The aim is to find the share of Cl replaced by Br at which the density of Cs2InBiCl6 (Fm-3m) reaches 3.965 g/cm³, to within 0.030 g/cm³. This is answered with PBE calculations in Quantum ESPRESSO. It should be borne in mind that the workflow permits runs at 0, 16.7, 66.7, 83.3 and 100 % alone.

The first run, at 83.3 %, gives 4.051 g/cm³.

That is too high, but which way to go is not yet known from one run. A trial at 100 % gives 4.141 g/cm³.

Fitting a straight line to the last two results puts the target at roughly 67 %. The closest setting that can be used is 66.7 %, and it gives 3.953 g/cm³.

The target is reached to within tolerance, and the search ends.